# Setting the minimum direct gap of Ga6In2Se5S3 (P3m1) by adjusting the strain along [11-20] under uniaxial stress

To find the strain along [11-20] under uniaxial stress at which the minimum direct gap of Ga6In2Se5S3 (P3m1) comes to 1.41 eV (within 0.01 eV), I ran HSE06@PBE calculations in GPAW. For the structures themselves, a prior relaxation with PBE+D3(BJ) was used. Runs were only possible at -1.6, -0.8, 0, +0.8 and +1.6 %, so the answer is limited to those points.

First try: 0 %, which gives 1.48 eV.

Since the value is too high and a single point gives no direction, I tried +1.6 % next, which gives 1.33 eV.

The last two results, joined by a straight line, hit the target at roughly +0.75 %. So next is +0.8 %, giving 1.41 eV.

Close enough: the result is within tolerance, and three runs were needed in total.